For Si3Ge (R3m), I look for the pressure that brings the volume per atom to 21.14 Å³, with a tolerance of 0.02 Å³. Each run is a PBE calculation in GPAW. The settings at which I am able to carry out runs are 0, 0.5, 1 and 1.5 GPa.

A run at 0 GPa comes first, and it yields 21.28 Å³. My result is too high at this point. Since pressure lowers the volume per atom, the next setting should be 1 GPa. It gives 21.03 Å³. From the last two runs, a straight line suggests about 0.56 GPa. I take 0.5 GPa, the nearest available setting, which gives 21.15 Å³. That meets the tolerance, and the search is complete.